Among 11 crystals that contain bismuth, we look for one with a band gap of 1.53 eV, within 0.10 eV, calculating each candidate separately with PBE in CP2K 2026.2. The crystal structures had been relaxed with PBEsol before these calculations.

The known values of the mean atomic mass for all candidates are as follows.

```
candidate        structure  mean atomic mass (u)
AlGa2InBi2As2           Pm                106.13
KZr2BiO6              Amm2                 52.65
AlBiSe3               R-3c                 94.58
ScAl2BiO6            I-42m                 40.39
ScAlBi2O6             C2/m                 58.59
InBiTe                P3m1                150.47
InNi2AgBi             P3m1                109.81
AlBiO4              P3_221                 49.99
CsBi2          cubic Laves                183.62
Y3BiSe2O4             Amm2                 69.76
ScFe2BiO6               R3                 46.16
```

Within crystals that contain bismuth, those with a higher mean atomic mass have mostly shown a smaller band gap in earlier results, and this guides the search.

Calculating InBiTe first gives a band gap of 0.00 eV. Too low. A lower mean atomic mass should help, so AlBiSe3 (94.58 u) comes next and yields 0.00 eV. To bring the value up, the search moves to a lower mean atomic mass. With 40.39 u, ScAl2BiO6 is chosen, and it gives 2.50 eV. A linear estimate based on the last two results points to a mean atomic mass of about 61.42 u, and ScAlBi2O6, the nearest remaining candidate at 58.59 u, yields 1.56 eV. With this result, the search has found its crystal after four runs.